Pressure as a means of fixing the mean nearest-neighbour distance of ZrWO5 (I4mm)

This experiment determines, with PBEsol in Quantum ESPRESSO, the pressure at which ZrWO5 (I4mm) has a mean nearest-neighbour distance within 0.003 Å of 1.820 Å. No setting other than 0, 5, 10, 15 and 20 GPa can be used in the runs.

Starting at 0 GPa, the calculation yields 1.871 Å. At this stage the result is too high, and pressure usually brings the atoms closer together. Setting 10 GPa is therefore run next. It gives 1.835 Å.

Estimate (straight line through the last two runs): about 14.2 GPa. Next run at 15 GPa, nearest available. Result: 1.828 Å. A straight line through the last two runs reaches the target at about 20.7 GPa. The nearest available setting is 20 GPa, which gives 1.819 Å. The value is within the tolerance, which ends the search after four runs.